Finding the pressure that gives BeSe (zinc blende) a chosen volume per atom

The aim is to find the pressure at which BeSe (zinc blende) has a volume per atom of 14.20 Å³, within 0.10 Å³. The runs use PBEsol in VASP. The possible settings are 0, 5, 10 and 20 GPa. Values between them were not calculated.

The first run, at 0 GPa, gives 16.92 Å³.
The last result was too high. In general, pressure lowers the volume per atom. This led to 5 GPa as the next setting, with a result of 15.99 Å³.
A straight line through the last two runs reaches the target at about 14.6 GPa. The nearest available setting is 10 GPa. It gives 15.26 Å³.
A linear estimate from the last two runs puts the target near 17.3 GPa. The closest setting is 20 GPa, which gives 14.16 Å³.
This is within the tolerance, and the search ended.